Our target is a band gap of 7.410 eV for BeO (wurtzite), within 0.005 eV. We vary the shear strain between [0001] and [11-20] and calculate each setting with PBEsol in VASP 6.6.1. At present the workflow accepts just the settings 0, +1.12, +2.25 and +3.38 %.

The first run, at 0 %, gives 7.469 eV. At the outermost setting the first run gives a value that is too high. The remaining candidates all lie on one side, and the next run, with +1.12 %, gives 7.448 eV. By a linear estimate, the target lies at about +3.1 %. The run at +3.38 %, the nearest available setting, gives 7.373 eV. The last two runs define a straight line that meets the target at roughly +2.3 %. We take +2.25 %, the nearest available setting, and obtain 7.412 eV. The value is close enough to 7.410 eV, so no further runs follow.

The table below lists all runs described above, in the order in which we made them.

\begin{tabular}{lr}
\hline
strain (\%) & band gap (eV) \\
\hline
0 & 7.469 \\
1.12 & 7.448 \\
3.38 & 7.373 \\
2.25 & 7.412 \\
\hline
\end{tabular}